**Searching crystals that contain scandium for a wanted effective electron mass**

Which of 10 crystals that contain scandium has an effective electron mass of 0.79 mₑ, within 0.06 mₑ? To find out, we run PBEsol calculations in GPAW, one candidate per run.

Earlier calculations have the band gap for all the candidates, listed below.

| candidate | structure | band gap (eV) |
|---|---|---|
| YScAl2N4 | Fmmm | 0.665 |
| ScAlSnPbO6 | R3 | 2.243 |
| RbScH4 | I-4m2 | 0.473 |
| ScCu3S3 | R-3 | 0.927 |
| ScNb2InO8 | P2 | 3.263 |
| ScTaSiGeO8 | I-4m2 | 3.777 |
| ScAlAs2 | P-4m2 | 0.804 |
| YScTa2O8 | P1 | 3.270 |
| LaY2ScO6 | Cm | 3.726 |
| Cs2NaScCl6 | Fm-3m | 3.953 |

We can lean on earlier results here. For crystals that contain scandium, a larger band gap mostly comes with a larger effective electron mass.

The search opens with ScAlSnPbO6, with an effective electron mass of 1.11 mₑ. The result exceeds the target, and the search turns to a smaller band gap. The choice is ScAlAs2, at 0.804 eV, which yields 0.46 mₑ. This undershoots. The search turns to ScCu3S3, whose band gap is larger at 0.927 eV. The result is 0.82 mₑ. This is the crystal that meets 0.79 mₑ, and we stop.